**Search for a given net spin moment per atom among crystals of space group Pnma**

Calculations with PBE+U in VASP 6.6.1, done one candidate at a time, are used to find which of 10 crystals of space group Pnma has a net spin moment per atom of 2.657 μB within 0.100 μB.

Below, the volume per atom of each candidate is given as found in earlier calculations.

| candidate | volume per atom (Å³) |
|---|---|
| GaCdCoO4 | 10.2 |
| SrVInO4 | 12.8 |
| EuPdSn | 24.7 |
| CrHgO2 | 14.4 |
| Gd2VB2 | 19.1 |
| LiCrCO4 | 9.7 |
| GdPt2Si | 18.1 |
| Mn2AlO3F | 13.2 |
| MnReO5 | 16.6 |
| CsCrSiO4 | 18.6 |

Within crystals of space group Pnma, earlier results link a larger volume per atom to a larger net spin moment per atom in most cases, which guides the choice of candidates.

The search opens with GdPt2Si, whose net spin moment per atom comes out as 1.797 μB. The value is below the target. A candidate with a larger volume per atom, Gd2VB2 at 19.1 Å³, gives 2.691 μB. This crystal matches the target of 2.657 μB and is the one that was looked for. The search ends after two runs.